The question is at which biaxial strain in the (10-10) plane the density of NiPd (WC type) reaches 10.23 g/cm³, within 0.01 g/cm³. This can be answered with calculations using SevenNet-l3i5 in SevenNet. Of all the settings one might want, only 0, +0.75, +1.5 and +2.25 % can actually be computed.

A first run at +2.25 % comes out at 10.00 g/cm³.

Here it helps to recall that stretching a crystal usually lowers its density. The value is currently too low, so the next run uses +1.5 % and gives 10.08 g/cm³.

A straight line through the last two runs reaches the target at about +0.09 %. The nearest available setting is 0 %, which gives 10.23 g/cm³.

That is within tolerance of the target, so the search stops here.